## In-plane stress of CeDyFe2Si2 (P4mm) as a function of biaxial strain in the (001) plane

For CeDyFe2Si2 (P4mm), the question is which biaxial strain in the (001) plane gives an in-plane stress of -1.32 GPa within 0.20 GPa. Each run is a PBEsol calculation in VASP. The entries for this crystal cover -1, -0.5, +0.5 and +1 % and no other settings.

The first run, at +0.5 %, gives 1.21 GPa.

So far the value is too high. It is known that more stretching needs more tensile stress. Accordingly -1 % is tried next and yields -2.48 GPa.

By linear estimate from the last two runs, the target lies near -0.53 %. The run at -0.5 %, the closest setting available, gives -1.23 GPa.

This is within the tolerance of the target, and the search ends after three runs.